Our goal is a crystal with a maximum gap near the Fermi level of 1.546 eV, within 0.100 eV, chosen from 16 tantalum-doped crystals. The calculations use PBEsol in the unnamed plane-wave code, and we run them for one candidate at a time. Earlier calculations give us the distance to the site's neighbours of every candidate. These values are collected in the following table.

```
candidate  crystal structure                             defect  mean distance to neighbours (Å)
ScVO4               I4_1/amd         Ta-doped, cell of 36 atoms                             1.83
CaTiO3                  Pnma         Ta-doped, cell of 40 atoms                             1.97
Cu2WP2Cl2                  –  Ta-doped, sheet, cell of 28 atoms                             2.33
SnS2                I4_1/amd         Ta-doped, cell of 24 atoms                             2.46
GaP              zinc blende         Ta-doped, cell of 32 atoms                             2.41
NbN                   I4_1md         Ta-doped, cell of 36 atoms                             2.21
ZnSnO3                   R-3         Ta-doped, cell of 40 atoms                             2.01
LaNbO4                I4_1/a         Ta-doped, cell of 48 atoms                             1.87
V2O5                    Pmmn         Ta-doped, cell of 28 atoms                             1.94
CaMoO4                I4_1/a         Ta-doped, cell of 48 atoms                             1.87
ZrHf2TiO8              P-42m         Ta-doped, cell of 48 atoms                             2.15
WMoTe4                     –  Ta-doped, sheet, cell of 36 atoms                             2.75
ZrSiC2                P6_3mc         Ta-doped, cell of 32 atoms                             2.04
SrZrO3                  Pnma         Ta-doped, cell of 40 atoms                             2.01
Mg3WN4                Pmn2_1         Ta-doped, cell of 32 atoms                             1.94
MgHfTiO5                Amm2         Ta-doped, cell of 48 atoms                             1.99
```

Let us use what is already known about tantalum-doped crystals. For these crystals, earlier results show that a larger distance to the site's neighbours mostly comes with a smaller maximum gap near the Fermi level, and this helps us decide which candidate to try.

Our first choice is Ta-doped MgHfTiO5, and the calculation gives 3.103 eV. The result is above the target. Moving to a larger distance to the site's neighbours leads to Ta-doped Cu2WP2Cl2, whose distance to the site's neighbours is 2.33 Å. The calculation gives 0.520 eV. From a straight line through the two most recent results, we aim for a distance to the site's neighbours of about 2.19 Å. The nearest candidate left is Ta-doped NbN, at 2.21 Å, and the calculation gives 0.270 eV. The result for Ta-doped NbN does not follow the rule of thumb and moves away from the target. So we should not rely on the distance to the site's neighbours alone. The search continues. Since the value is too low, a crystal with a smaller distance to the site's neighbours is chosen next. This is Ta-doped ZnSnO3, with 2.01 Å, and it gives 1.538 eV. This falls within the tolerance, so the search is complete after four runs, and this crystal is our answer.